Search over share of Sr replaced by Ca for a target mean nearest-neighbour distance in BaSr3Sb2O (I4mm)

The target is a mean nearest-neighbour distance of 2.7860 Å for BaSr3Sb2O (I4mm), within 0.0040 Å. To find the share of Sr replaced by Ca that gives it, runs with PBEsol in the unnamed code were made. At present, runs can be set up at 0, 33.3, 66.7 and 100 % only.

A first run at 0 % results in 2.8844 Å. A value that is too high, from a first run at an extreme setting, leaves settings on one side only. Next in line was 33.3 %, which gave 2.7938 Å. At 66.7 %, beyond the last setting in the same direction, the result is 2.7719 Å. Although 2.7860 Å lies between the results for 33.3 % and 66.7 %, two neighbouring settings, neither is within the tolerance, and the search stops without a match. The nearer is 33.3 %, giving 2.7938 Å. Linear interpolation between them reaches the target at about 45 %.

The table below gives every run in the order of execution.

```
share replaced (%)	mean nearest-neighbour distance (Å)
0	2.8844
33.3	2.7938
66.7	2.7719
```